### TaS2 (single layer): adjusting biaxial strain in its plane to reach a set film height

This search aimed to find the biaxial strain in its plane that brings the film height of TaS2 (single layer) to 3.100 Å, within 0.004 Å. All runs used SevenNet-0 in SevenNet. Runs were only possible at -1, 0, +1 and +2 %.

The search began at +2 %. The result was 3.013 Å. After the first run at the end of the range gave too low a value, the only settings left were on one side of it. We ran +1 % next. The result was 3.043 Å. A straight line through the last two runs reached the target at about -0.9 %. The nearest available setting was -1 %, which gave 3.102 Å. It lay within the tolerance, and the search stopped there.

The table below lists every run in the order it was carried out.

```
strain (%)  height (Å)
2                3.013
1                3.043
-1               3.102
```